Which strain along [010] under uniaxial stress gives Ga2AsP (Pmn2_1) a volume per atom of 21.374 Å³, within 0.020 Å³? Calculations with PBEsol, carried out in VASP 6.6.1, settle this. Runs can be carried out at 0, +0.8, +1.6 and +2.4 %, and at no other setting.

The first setting tried is 0 %. It gives 21.322 Å³. The value so far is too low. It is known that stretching a crystal usually gives it more volume. The next run therefore uses +1.6 %, which gives 21.506 Å³.

A linear estimate based on the two most recent runs gives about +0.45 %. The nearest setting available is +0.8 %, and the result there is 21.413 Å³. The search ends without a setting inside the tolerance. The target of 21.374 Å³ falls between the results for the adjacent settings 0 % and +0.8 %. The better of these is +0.8 %, which gives 21.413 Å³. Interpolating linearly between them gives roughly +0.46 %.